We look for a crystal among 11 crystals of space group I4/mmm with a volume per atom of 21.75 Å³. A result within 0.60 Å³ counts. Each candidate is calculated on its own with rSCAN in VASP.

We already know the mean atomic mass for all candidates. The table shows these values.

| candidate | mean atomic mass (u) |
|---|---|
| NbAl3 | 43.5 |
| Sc2SeO2 | 40.2 |
| NdAu2Sn2 | 155.1 |
| TaAl3 | 65.5 |
| VAl3 | 33.0 |
| BaNi2As2 | 80.9 |
| Sn5SeS4 | 80.1 |
| Pb3Te2S | 151.5 |
| Sn3Te2S | 107.2 |
| Zr2Hf3O10 | 58.5 |
| BaRu2As2 | 97.9 |

Among crystals of space group I4/mmm, a higher mean atomic mass mostly goes with a larger volume per atom. This is known from earlier results. It guided my choice.

Our first candidate is Sn3Te2S, with a calculated volume per atom of 29.85 Å³. The result is above the target. The next candidate should have a lower mean atomic mass. We choose Zr2Hf3O10, at 58.5 u. It gives 10.74 Å³. We draw a straight line through the last two results. It meets the target at a mean atomic mass of about 86.6 u. The nearest remaining crystal is BaNi2As2 (80.9 u). Its result is 20.03 Å³. The value is too low, so the next crystal needs a higher mean atomic mass. We try BaRu2As2 (97.9 u) and get 21.49 Å³. This is within the tolerance of the target. So this is the crystal we were looking for.